# Selection of a crystal from crystals of space group Pmm2 by its Fermi velocity

Sought: a crystal among 11 crystals of space group Pmm2 whose Fermi velocity is 3.626 ×10⁵ m/s, within 0.090 ×10⁵ m/s. The Fermi velocity is obtained with WC in FLEUR, for one candidate at a time. All calculations were performed on structures previously relaxed with r2SCAN. For all candidates, the mean atomic mass is known beforehand. The values are listed below.

| candidate | mean atomic mass (u) |
|---|---|
| WMoSiC | 80.0 |
| CoPtW2 | 155.4 |
| TaWC2 | 97.2 |
| TiNbN2 | 42.2 |
| HgSnTeSe | 131.5 |
| CoRu3 | 90.5 |
| CuIrWMo | 133.9 |
| BaPbNCl | 98.5 |
| NbWC2 | 75.2 |
| IrRu3 | 123.9 |
| AgPtW2 | 167.7 |

In the earlier results for crystals of space group Pmm2, the Fermi velocity was mostly higher for crystals whose mean atomic mass is higher. This trend guided the order in which candidates were examined.

1. The calculation for the first candidate, IrRu3, yields 5.813 ×10⁵ m/s.
2. The last value lies above the target. Moving to a lower mean atomic mass, TiNbN2 (42.2 u) is calculated, and 2.801 ×10⁵ m/s is obtained.
3. A straight line through the last two results puts the target at a mean atomic mass of about 64.6 u. Of the remaining candidates, NbWC2 comes closest (75.2 u), and it gives 3.597 ×10⁵ m/s.

The target of 3.626 ×10⁵ m/s is matched within the tolerance by this crystal, and the search was closed after three runs.